We want to find the share of Hf replaced by Ti that brings the density of Hf4ZnAu (C2/m) to 13.774 g/cm³, with a tolerance of 0.300 g/cm³, using PBEsol calculations in VASP. Only the settings 0, 25, 50, 75 and 100 % are open to calculation, so the search proceeds over this list alone.

Our first run is made at 100 %, and it gives 7.811 g/cm³. With the first setting taken from one end of the range, the value it gives is too low, and so the search can only continue in one direction. Moving on to 75 %, we obtain 9.544 g/cm³.

A linear estimate from the last two points puts the target at roughly 14 %, so the next run is at 25 %, the nearest setting we can use. It yields 12.642 g/cm³. Drawing a straight line through the last two results, we expect the target near 7 %. We therefore run at 0 %, the closest setting available, and obtain 13.942 g/cm³. That is close enough to 13.774 g/cm³ to meet the tolerance, and the search is therefore finished.